**Searching among films that contain palladium for a chosen work function**

To find which of 15 films that contain palladium reaches a work function of 5.129 eV within 0.080 eV, candidates are calculated in turn with r2SCAN in VASP. The mean nearest-neighbour distance of each candidate is already known from earlier calculations and is listed in the table below.

\begin{tabular}{lrrr}
\hline
candidate & crystal structure & film & mean nearest-neighbour distance (Å) \\
\hline
In2Pd(010) & I4/mmm & 5.5 Å & 2.8648 \\
PdAs2(001) & Pa-3 & 12.0 Å & 2.4383 \\
SrPd2Ge2(100) & I4/mmm & 8.7 Å & 2.6220 \\
TiPdGe(10-10) & P-62m & 13.2 Å & 2.5472 \\
Cs2PdPt2Se4(110) & Fmmm & 8.6 Å & 2.6982 \\
PdIrGe2(010) & Pmc2\_1 & 18.6 Å & 2.4637 \\
Y2Pd2Pb(100) & P4/mbm & 11.6 Å & 2.8596 \\
Pd6Si2Ge(10-10) & P-62m & 22.7 Å & 2.4346 \\
NiPdSi2(010) & Pmn2\_1 & 16.1 Å & 2.3362 \\
Ag2PdO2(010) & Immm & 6.7 Å & 2.1353 \\
Pd4S(001) & P-42\_1c & 5.5 Å & 2.2703 \\
PdTeSe(11-20) & P3m1 & 7.8 Å & 2.5780 \\
PdPtSi2(010) & Pmc2\_1 & 18.0 Å & 2.4088 \\
Sr2AlPd2(100) & Fdd2 & 7.7 Å & 2.7282 \\
Rb2Pd3Se4(010) & Fddd & 8.3 Å & 2.6591 \\
\hline
\end{tabular}

Earlier results for films that contain palladium show that those with a larger mean nearest-neighbour distance mostly have a smaller work function. This trend guides the choice of the next candidate. The first candidate is Pd6Si2Ge(10-10), and its work function comes out as 4.675 eV. The result lies below the target, so the next choice is NiPdSi2(010), with a smaller mean nearest-neighbour distance of 2.3362 Å. This gives 4.877 eV. A straight line through the last two results puts the target at a mean nearest-neighbour distance of about 2.2134 Å. Of the candidates left, Pd4S(001) (2.2703 Å) comes nearest, and it gave 5.176 eV. This crystal is therefore the one that was looked for, and the search ends here.